The strain along [010] under uniaxial stress at which Al5NiCu2Rh2 (C2/m) attains a specified uniaxial stress

The aim is to find the strain along [010] under uniaxial stress at which Al5NiCu2Rh2 (C2/m) attains a uniaxial stress of 3.2 GPa (tolerance 0.3 GPa). Calculations with RPBE in SIESTA are used to answer this. Only the settings -1.6, -0.8, +0.8 and +1.6 % are accessible to the calculations.

At -1.6 %, the initial calculation yields -3.3 GPa. At this stage the result is too low. It is known that more stretching needs more tensile stress. The search therefore moves to +0.8 %, where the value is 1.6 GPa.

A straight line through the last two runs reaches the target at about +1.58 %. The nearest available setting, +1.6 %, gives 3.1 GPa. The target is thereby reached within the tolerance, which ends the search after a total of three runs.